Target: a maximum atomic spin moment of 1.37 μB for In2Co3Pd3Bi2 (Pmm2), with a tolerance of 0.01 μB. The setting to vary is the biaxial strain in the (010) plane, and the calculations use PBEsol in VASP. Only the settings -1, 0, +1 and +2 % are available, so the search is limited to these values.

At 0 %, the first result is 1.32 μB. That is too low. One run does not show which way to go, so a second run follows at +2 %. It gives 1.37 μB. This meets the target of 1.37 μB within the tolerance. The search is complete.